Which of 10 crystals that contain caesium has a band gap of 0.97 eV, within 0.10 eV? Candidates are calculated one after another with G0W0@PBE in VASP. The crystal structures were relaxed with r2SCAN before these calculations.

Each candidate is listed below together with its known mean atomic mass.

\begin{tabular}{lrr}
\hline
candidate & structure & mean atomic mass (u) \\
\hline
Cs3Bi & Fm-3m & 151.93 \\
Cs2PbCl6 & Fm-3m & 76.19 \\
Cs2PtF6 & P-3m1 & 63.88 \\
CsBiF4 & R-3m & 69.65 \\
Cs2TiCl6 & Fm-3m & 58.49 \\
CsPbCl3 & cubic perovskite & 89.29 \\
Cs2AlGaS4 & C2 & 61.35 \\
CsNaYTlCl6 & F-43m & 66.19 \\
Cs2SnCl6 & Fm-3m & 66.36 \\
CsCdCl3 & cubic perovskite & 70.33 \\
\hline
\end{tabular}

Among crystals that contain caesium, a higher mean atomic mass has mostly been found together with a smaller band gap in earlier calculations, and the search is guided accordingly. Cs2PbCl6 is calculated first, giving 3.08 eV. Too high. A higher mean atomic mass is chosen next, that of CsPbCl3 (89.29 u), which yields 3.31 eV. The value for CsPbCl3 departs from the target despite the rule of thumb, indicating that the mean atomic mass is not decisive by itself. The search proceeds. Since the value is too high, Cs3Bi is calculated next for its higher mean atomic mass of 151.93 u. The result is 0.94 eV. The search among the crystals ends here, since this one fulfils the condition.